For FeBr2 (sheet), we look for the share of Fe replaced by Cu that gives a maximum atomic spin moment of 3.415 μB within 0.003 μB, using PBEsol calculations in GPAW. The setup permits runs at 0, 8.33, 14.29 and 25 %. No intermediate or further settings enter the calculation.

The first run, at 8.33 %, gives 3.408 μB.

This is too low, and one run does not show which way to go, so we make a second run at 25 %. It gives 3.457 μB.

We narrow the range between 8.33 % and 25 % with a run at 14.29 %. It yields 3.415 μB.

This is close enough to the target of 3.415 μB, and the protocol ends after three runs.

The table that follows gives the complete list of runs, ordered as we perform them.

```
share replaced (%)  max. spin moment of an atom (μB)
8.33                                           3.408
25                                             3.457
14.29                                          3.415
```